# Which biaxial strain in its plane gives Ga3TeSeS (single layer) the wanted electron affinity

The task is to find the biaxial strain in its plane that gives Ga3TeSeS (single layer) an electron affinity of 4.2 eV within 0.1 eV. Each run is a PBE calculation in GPAW. These runs start from structures that had already been relaxed with r2SCAN. Calculations can only be done at 0, +0.75, +1.5 and +3 %.

Starting at 0 %, the result is 3.6 eV. The opening run was at the limit of the settings and gave too low a value. All other settings are therefore on the same side, and +0.75 % came next. It returned 3.8 eV.

That moved toward the target without reaching it, so the next run is at +1.5 %. It gives 3.9 eV. A straight line through the last two runs reaches the target at about +3.75 %. The nearest available setting is +3 %, which gives 4.2 eV. That meets the target within the tolerance, and the search ends there.